The electron affinity of MgZn2O3 (Imm2) is to be brought to 3.97 eV, within 0.03 eV, by a suitable choice of thickness of a film with (010) faces. The calculations use PBE in the unnamed code. The choice is limited to 4.9, 9.8, 14.7 and 19.6 Å, since these are the only settings at which runs can be made.

The result of the first run, at 9.8 Å, is 4.35 eV.
With the result too high and only one point so far, a second run at 4.9 Å is needed. It yields 3.97 eV.
This is close enough to the target to fall within the tolerance, and the search finishes with two runs.